### Search for the shear strain between [110] and [001] that yields a specified mean nearest-neighbour distance in Ga2InSbAs2 (I-4m2)

Runs at different values of the shear strain between [110] and [001] were performed with PBEsol in VASP 6.6.1 in order to bring the mean nearest-neighbour distance of Ga2InSbAs2 (I-4m2) to 2.5364 Å, within 0.0006 Å. The settings accessible to the calculations are restricted to 0, +1.2, +2.4 and +3.6 %.

The initial run is performed at +2.4 % and gives 2.5326 Å. The result falls short of the target. The direction of change cannot be inferred from one run alone, so a second run is made at +3.6 %. It gives 2.5288 Å. The last two runs define a straight line that meets the target near +1.2 %. The closest setting that can be used is +1.2 %, which gives 2.5364 Å. This result meets the target within the tolerance. The search was accordingly concluded, three runs having been made in all.